Screening of crystals that contain nitrogen for a target Young's modulus

The question addressed was which of 13 crystals that contain nitrogen attains a Young's modulus of 304.9 GPa, within 10.0 GPa. The Young's modulus was calculated successively for single candidates, using PBE with the unnamed plane-wave code. The formation energy of each candidate is known from earlier calculations and is listed below.

```
candidate,formation energy (eV/atom)
Ti6NbN7 (R-3m),-1.61
Zr2HfN3 (P2/m),-1.71
RuMoN2 (R-3m),0.37
Ga2In3N5 (R3m),-0.03
YInB2N4 (Cm),-0.40
Hf3CN2 (I4/mmm),-1.49
In5AsN4 (Imm2),0.15
ScAlGa2In2N6 (Cm),-0.55
Sc2AlInN4 (Cm),-1.05
Sc3GaIn2N6 (R3),-0.84
GeSn2N4 (I-42d),0.27
AlGaIn4N6 (Cm),-0.18
Si2PbN4 (I-42d),-0.21
```

In earlier results for crystals that contain nitrogen, candidates with a higher formation energy mostly showed a lower Young's modulus. The search is directed accordingly.

The first candidate was GeSn2N4, for which a Young's modulus of 128.0 GPa was obtained. Since the last result was too low, a candidate with a lower formation energy was taken. For Sc3GaIn2N6 (-0.84 eV/atom), 138.5 GPa was obtained. A result below the target was obtained, so Zr2HfN3 was selected, having a lower formation energy of -1.71 eV/atom. The calculation gave 372.8 GPa. A linear estimate from the last two results placed the target at a formation energy of about -1.46 eV/atom. The nearest candidate left was Hf3CN2 (-1.49 eV/atom), which gave 436.7 GPa. Contrary to the rule of thumb, the result for Hf3CN2 departed from the target. The formation energy alone is thus insufficient as a guide, and the search was continued. A result above the target was obtained, so Sc2AlInN4 was selected, having a higher formation energy of -1.05 eV/atom. The calculation gave 302.4 GPa. This crystal meets the tolerance and is recorded as the result of the search, which required five runs.